Among 9 crystals with the cubic perovskite structure, we search for a minimum direct gap of 3.99 eV, with a tolerance of 0.10 eV. The minimum direct gap is calculated for one candidate after another, with WC in GPAW. The structures used here come from an earlier relaxation with PBEsol. The table below gives the known mean atomic mass of every candidate.

```
candidate  mean atomic mass (u)
SrHfO3                    62.82
LaAlO3                    42.78
CsPbBr3                  115.96
PbTiO3                    60.61
PbZrO3                    69.28
SnPbO3                    74.78
AlBiO3                    56.79
NaMgF3                    20.86
HfPbO3                    86.74
```

I used a trend from earlier results for crystals with the cubic perovskite structure. In these, a higher mean atomic mass mostly comes with a smaller minimum direct gap.

The search begins with NaMgF3. Its minimum direct gap is 6.56 eV.

Since the result is too high, we look for a higher mean atomic mass. SrHfO3 has 62.82 u. Its result is 3.96 eV.

It meets the target within the tolerance. The search needed two runs to find this crystal.